At which share of As replaced by Sb does the mean nearest-neighbour distance of Al3GaAs3P (Pm) reach 2.4143 Å, within 0.0060 Å? We answer this with r2SCAN calculations in the unnamed plane-wave code. The calculations can be run at 0, 33.3, 66.7 and 100 % and at no other settings.

We start at 100 % and obtain 2.5263 Å. 33.3 % is tried next and gives 2.4429 Å. It was the only direction left, because the first run used an extreme setting and its value was too high. From a linear estimate the target lies at about 10 %. Running at the nearest setting, 0 %, yields 2.4144 Å. This is within the tolerance, so the search ends.